**Finding the pressure that gives MoSi2 (I4/mmm) a chosen volume per atom**

For MoSi2 (I4/mmm), we look for the pressure at which the volume per atom equals 13.399 Å³ within 0.030 Å³. Each run uses RPBE in Quantum ESPRESSO 7.5. The calculations cover only the settings 0, 2.5, 5 and 7.5 GPa.

At 0 GPa, the starting point, the calculation yields 13.662 Å³.

So far the value is too high. Given that pressure lowers the volume per atom, the search turns to 5 GPa, where the calculation yields 13.340 Å³.

The runs at 0 GPa and 5 GPa lie on either side of the target, so 2.5 GPa, between them, comes next. It returns 13.496 Å³.

Both 2.5 GPa and 5 GPa, two adjacent settings, miss the tolerance, although their results enclose the target 13.399 Å³. The best available choice is 5 GPa, with 13.340 Å³. Linear interpolation between the two results gives about 4.1 GPa as the point where the target lies.